Screening films that contain magnesium by their work function

Here we search 13 films that contain magnesium for one whose work function comes to 3.730 eV within 0.080 eV. Calculations with PBE in VASP are run for one candidate at a time. The following table gives, for each candidate, the mean nearest-neighbour distance found in earlier calculations.

| candidate | crystal structure | film | mean nearest-neighbour distance (Å) |
|---|---|---|---|
| CaMg(100) | Cmmm | 5.9 Å | 3.3367 |
| MgSiP2(10-10) | R-3m | 7.1 Å | 2.3849 |
| La9Mg2In(111) | – | 9 Å, Mg at the surface | 3.4648 |
| Mg5Ge(10-10) | R32 | 4.7 Å | 2.9271 |
| MgAl(10-10) | R-3m | 5.3 Å | 2.8337 |
| YMg(110) | CsCl type | 13.4 Å | 3.2521 |
| Mg5In2W7(100) | – | 12 Å, In at the surface | 2.7101 |
| Li2LuMg(110) | Heusler | 12.5 Å | 2.9782 |
| Mg3Zn2O5(100) | C2/m | 13.1 Å | 2.0316 |
| RbBaSr2Mg4(010) | – | 8 Å, Rb at the surface | 3.3226 |
| Mg2Ag5(001) | C2/m | 6.6 Å | 2.8426 |
| MgPtO2(11-20) | R-3m | 5.9 Å | 1.9500 |
| SrMg2(10-10) | P6_3/mmc | 11.2 Å | 3.3122 |

A useful guide here comes from earlier results for films that contain magnesium. In these, a larger mean nearest-neighbour distance is mostly found together with a smaller work function, and we chose candidates accordingly.

The calculation for CaMg(100), the first candidate, gives 3.158 eV. That lies below the target, so we move to Mg5Ge(10-10), which has a smaller mean nearest-neighbour distance of 2.9271 Å. The calculation gives 3.683 eV. This is the crystal we were looking for, so the search ends here after two runs.